**Finding a crystal with a target formation energy among crystals of the CsCl type that contain platinum**

This section identifies a crystal among 10 crystals of the CsCl type that contain platinum whose formation energy equals -0.1886 eV/atom within 0.0200 eV/atom. Each candidate is calculated in turn with r2SCAN in VASP.

Earlier calculations give the following values of volume per atom for the candidates.

```
candidate  volume per atom (Å³)
FePt                      14.19
CoPt                      13.84
AuPt                      16.46
CuPt                      13.42
NbPt                      16.90
TaPt                      16.85
NiPt                      12.95
PtIr                      15.12
ZrPt                      18.68
VPt                       15.14
```

The choice of candidates follows a trend seen in earlier results for crystals of the CsCl type that contain platinum. In these, a larger volume per atom usually comes with a lower formation energy.

The first candidate is VPt, whose formation energy comes out at -0.3890 eV/atom.

A smaller volume per atom should raise the result, so we calculate CoPt, with 13.84 Å³, and find -0.0503 eV/atom.

From a straight line through the two most recent results, the target corresponds to a volume per atom of about 14.37 Å³. The closest remaining crystal is FePt (14.19 Å³), with a result of -0.1833 eV/atom.

With this result inside the tolerance, the search identifies this crystal and concludes after three runs.